The strain along [001] under uniaxial stress needed for a given uniaxial stress of FeNi (P4/mmm)

For FeNi (P4/mmm), the task is to find the strain along [001] under uniaxial stress at which the uniaxial stress comes to 3.010 GPa, give or take 0.300 GPa. The runs were done with PBE in the unnamed plane-wave code. Keep in mind that we can only run the calculations at -1.5, -0.75, +0.75 and +1.5 %, so the answer has to be one of those settings.

A first run at +0.75 % gives 1.526 GPa. The current result is too low, and more stretching needs more tensile stress. Putting those two together, the next setting to try was +1.5 %. It gave 3.021 GPa.

Since this is within the tolerance, the search is finished, with two runs in total. To hit 3.010 GPa exactly, interpolation between the runs suggests a setting near +1.494 %.